Among 12 crystals of space group Cm that contain nitrogen, we looked for a crystal with a density of 4.358 g/cm³, within 0.100 g/cm³. Each candidate was calculated separately with PET-OMAD-S+D3(BJ) in UPET 0.3.1.

The table below gives the mean atomic mass of every candidate, which was known beforehand.

| candidate | mean atomic mass (u) |
|---|---|
| Y2ScGaN4 | 43.56 |
| AlIn3N4 | 53.43 |
| AlGa5N6 | 38.30 |
| GaB4As2N3 | 30.48 |
| SiGeN2O | 28.95 |
| InB4As2N3 | 34.99 |
| YSc4InN6 | 38.97 |
| Y2ScAlN4 | 38.22 |
| Y2ScInN4 | 49.20 |
| YSc5GaN7 | 34.39 |
| Y2Al3BN6 | 29.47 |
| ScGa2In3N6 | 51.08 |

We used a trend seen in earlier results for crystals of space group Cm that contain nitrogen: a higher mean atomic mass mostly went with a higher density. The search began with YSc4InN6. Its density was calculated as 5.562 g/cm³. Because the last result was too high, Y2Al3BN6, with a lower mean atomic mass of 29.47 u, was calculated next and gave 4.292 g/cm³. With this result close enough to 4.358 g/cm³, the search among the crystals was complete.